This report covers a search among 11 crystals that contain phosphorus for a formation energy of -0.3866 eV/atom within 0.0100 eV/atom. Each candidate is calculated separately with MACE-MPA-0+D3(BJ) in MACE. The known mean atomic mass of each candidate is listed below.

| candidate | structure | mean atomic mass (u) |
|---|---|---|
| Ga3In3AsP5 | Cm | 65.29 |
| Al2GaInP4 | P-42m | 45.30 |
| Ga3SbP2 | Imm2 | 65.48 |
| AlGa3In4As2P6 | Pm | 64.44 |
| GaB3PN3 | Cm | 21.89 |
| In4BiSbP2 | Pmm2 | 106.50 |
| Al8As5P3 | P2 | 42.71 |
| In4SbAs2P | P3m1 | 95.23 |
| B6P5N | P31m | 19.48 |
| Ga6Sb3As2P | Cm | 80.37 |
| Al4As3P | Pmm2 | 45.46 |

The choice of candidates follows a trend seen earlier for crystals that contain phosphorus. Where the mean atomic mass is higher, the formation energy is mostly higher as well.

Al4As3P is calculated first and gives -0.4620 eV/atom.

Since the result is below target, Ga3In3AsP5 is chosen for its higher mean atomic mass of 65.29 u. It gives -0.2632 eV/atom.

Since the result is above target, AlGa3In4As2P6 is chosen for its lower mean atomic mass of 64.44 u. It gives -0.2634 eV/atom.

Result of three runs: the target of -0.3866 eV/atom was not reached. According to the data collected and the rule used to choose candidates, the wanted crystal should have its mean atomic mass between 45.46 u and 64.44 u. No untried candidate lies in that interval. The nearest value was -0.4620 eV/atom, for Al4As3P.